**Finding a wanted elastic constant C12 among crystals with the cubic perovskite structure that contain oxygen**

Among 8 crystals with the cubic perovskite structure that contain oxygen, one with an elastic constant C12 of 71.8 GPa is sought. The tolerance is 1.0 GPa. Candidates are calculated one after the other with PET-MAD-S 1.6 in UPET. Earlier calculations supply the mean nearest-neighbour distance. The table gives it for every candidate.

```
candidate,mean nearest-neighbour distance (Å)
BaMoO3,2.187
SrMoO3,2.150
CaMoO3,2.126
SrNbO3,2.187
BaZrO3,2.275
SrZrO3,2.243
NaMoO3,2.092
MgSnO3,2.155
```

The candidates are crystals with the cubic perovskite structure that contain oxygen. For such crystals with the cubic perovskite structure that contain oxygen, earlier results link a larger mean nearest-neighbour distance with a lower elastic constant C12 in most cases. The choice relies on this link.

First candidate: MgSnO3. The calculation gives 92.1 GPa. Too high. The next pick is SrZrO3, whose mean nearest-neighbour distance is larger, at 2.243 Å. The result is 71.3 GPa. That is the crystal looked for. No further candidates are needed.